PBE calculations in SIESTA, one candidate at a time, are used to find which of 13 crystals that contain barium has a formation energy of -1.63 eV/atom to within 0.10 eV/atom.

Known volumes per atom of the candidates, from earlier calculations:

| candidate | volume per atom (Å³) |
|---|---|
| BaHfTiSnO6 (F-43m) | 13.63 |
| Ba3HfPb2O9 (P4/mmm) | 16.21 |
| BaSrTi2O6 (Fm-3m) | 12.65 |
| Ba2Au3Bi3O8 (R32) | 17.58 |
| Ba2GeTe3 (P-3m1) | 38.05 |
| Ba2AgIO6 (Fm-3m) | 15.86 |
| BaHf2PbO6 (Pmm2) | 14.74 |
| Ba2Ag2SeC (P-6m2) | 25.62 |
| Ba2HfTiO6 (P4/mmm) | 14.01 |
| BaZr2SnO6 (P4/mmm) | 14.88 |
| BaNaLi4Si2 (Pmm2) | 22.99 |
| Ba2LaVO6 (I4/m) | 15.53 |
| BaInNi2Ge (I4mm) | 22.00 |

For crystals that contain barium, earlier results link volume per atom and formation energy: where the volume per atom is larger, the formation energy is mostly higher as well. This sets the order of the search.

1. Ba2HfTiO6 is calculated first and gives -3.35 eV/atom.
2. Too low, so a crystal with a larger volume per atom is next: BaNaLi4Si2 (volume per atom 22.99 Å³). It gives -0.19 eV/atom.
3. A straight line through the last two results puts the target at a volume per atom of about 18.90 Å³. Nearest remaining: Ba2Au3Bi3O8 (17.58 Å³), which gives -1.05 eV/atom.
4. Too high. BaZr2SnO6, whose volume per atom is 14.88 Å³, is smaller in volume per atom and gives -2.91 eV/atom.
5. Linear estimate: target near volume per atom 16.74 Å³. Ba3HfPb2O9, at 16.21 Å³, is closest among those left and gives -2.25 eV/atom.

After five runs, no crystal was found. The search rule and the results point to a volume per atom from 16.21 Å³ to 17.58 Å³. No remaining candidate lies in that window. Closest so far: Ba2Au3Bi3O8, with -1.05 eV/atom.